For CsBr (CsCl type), which biaxial strain in the (110) plane gives an in-plane stress of −0.8 GPa within 0.1 GPa? Calculations with PET-OMAD-S in UPET 0.3.1 answer this. The run grid is fixed at -2.4, -1.2, +1.2 and +2.4 %. Points between these settings cannot be run.

Run 1 at +2.4 % gives 0.6 GPa. The last result was too high. The next step follows because more stretching needs more tensile stress. It is −1.2 %, which gives −0.4 GPa. By a straight line through the last two results, the target lies at about −2.6 %. Closest setting: −2.4 %. It gives −0.9 GPa. The result is close enough to −0.8 GPa. The search ends here, after three runs.